## Finding a crystal with the wanted longitudinal speed of sound among crystals that contain zinc

I looked for a crystal among 11 crystals that contain zinc with a longitudinal speed of sound of 4.14 km/s, give or take 0.05 km/s. Each candidate was calculated in turn with PET-OMat-S in UPET. For each candidate the mean atomic mass is already known and given here.

```
candidate     structure  mean atomic mass (u)
ZnCd2Te2Se         Imm2                   104
Mg3ZnO4           Pm-3m                    25
DyLuZn17            R3m                    76
ZnCdBi4            F222                   169
Mg3Zn3Cd2Se8       Cmm2                    70
ZnCd2Te2Se        I-4m2                   104
NaZnAs           P4/nmm                    54
ZnIn3Se3S         Pm-3m                    85
ZnInCdCuS4          I-4                    61
ZnAsS              Pnma                    57
Mg3Zn2Cd3Se8         Pm                    73
```

Among crystals that contain zinc, a higher mean atomic mass has mostly gone with a lower longitudinal speed of sound in earlier results, so I let that guide which candidate to try.

First candidate: Mg3Zn2Cd3Se8, with 3.97 km/s. Too low. I moved to Mg3Zn3Cd2Se8, whose mean atomic mass is lower at 70 u, and got 4.10 km/s. This is the crystal I was looking for, so the search ends here.